We determine, with rev-vdW-DF2 calculations in VASP, the pressure that brings the density of Fe2AsI (R3m) to 7.23 g/cm³ within 0.03 g/cm³. The available settings are limited to 1.5, 3, 4.5 and 6 GPa.

The search begins at 1.5 GPa, with a result of 6.70 g/cm³.
The value so far is too low. Since pressure raises the density, the next setting is 3 GPa, which gives 6.89 g/cm³.
A linear estimate from the last two runs places the target near 5.7 GPa. The closest setting that can be run is 6 GPa, and it gives 7.21 g/cm³.
The result lies within the tolerance, so the search stops here.